## A worked search: the minimum direct gap of crystals that contain indium

In this example we had 14 crystals that contain indium and wanted to find one with a minimum direct gap of 1.5 eV, within 0.1 eV. We calculated the minimum direct gap with PBE in CP2K 2026.2, one candidate at a time. The following table shows the formation energy for each candidate, taken from earlier calculations.

```
candidate   structure  formation energy (eV/atom)
ScAl6InN8        R-3m                      -1.072
Ca2TaInO6      P4/mmm                      -2.517
GaInN2          I-42d                      -0.178
Al2In2Sb3P       Pmm2                      -0.193
Li2YInO4        I-4m2                      -2.294
Sc2Al3InN6       C2/m                      -1.020
ScInN2             Cm                      -0.773
Sc2AlInO6          R3                      -2.833
ScGa6InN8        R-3m                      -0.189
LuScInN3         Imm2                      -1.147
Li2AlInTe4        I-4                      -0.764
Al2GaInSb4         Cm                      -0.141
YInTe3             Cc                      -0.882
InBN2            R-3m                       0.927
```

Among crystals that contain indium, a higher formation energy had mostly gone together with a smaller minimum direct gap in earlier results. This pattern helped us decide which candidate to try. Our first calculation was for Li2YInO4, which gave 2.7 eV. The last value was too high, so we looked for a higher formation energy. With -1.147 eV/atom, LuScInN3 fit, and it gave 1.5 eV. The value lay within the tolerance, so this crystal was the one, and the search was complete after two runs.